The aim here is to find the biaxial strain in the (001) plane that gives Cs2GeSnBr3Cl3 (Pmmm) a strain normal to the plane of -0.4 % within 0.1 %. All calculations were done with PET-OMAD-S+D3(BJ) in UPET. Only -3, -1.5, +1.5 and +3 % can be used as settings.

At -1.5 %, the first calculation yields 0.4 %.

The value so far is too high. Since a crystal that is stretched in a plane usually gets thinner across it, I moved to +1.5 %, which gave -0.4 %. That is close enough to the target of -0.4 %, and no further runs were needed.